Finding the biaxial strain in the (0001) plane that gives Ga3In2As5 (R3m) a wanted volume per atom

At which biaxial strain in the (0001) plane does the volume per atom of Ga3In2As5 (R3m) reach 24.5 Å³, within 0.1 Å³? This is answered with GFN1-xTB calculations in tblite. Possible runs are restricted to the settings -2, -1, 0, +1 and +2 %.

A first calculation at 0 % gives 24.9 Å³. So far the result is too high. From physics we know that stretching a crystal usually gives it more volume. Following that, the next run is at −1 %, which gives 24.5 Å³. That is close enough to the target 24.5 Å³, and the search ends after two runs.